### Finding the share of Ni replaced by Pt that gives Ni (hcp) a wanted distance to the site's neighbours

We want the distance to the site's neighbours of Ni (hcp) to be 2.450 Å, within 0.003 Å, and vary the share of Ni replaced by Pt to get there. The calculations use PBEsol in VASP. Only the following settings can be run: 0, 2.78, 4.17 and 6.25 %.

We start at 6.25 % and obtain 2.514 Å. First run: extreme setting, value too high. Only the settings on one side remain, so 4.17 % comes next. Result: 2.511 Å. The direction was right but the step too small. A run at 2.78 % gives 2.505 Å. Not far enough yet. The next setting, 0 %, lies further in the same direction and gives 2.450 Å. Since this lies within the tolerance, the setting is accepted and the search ends.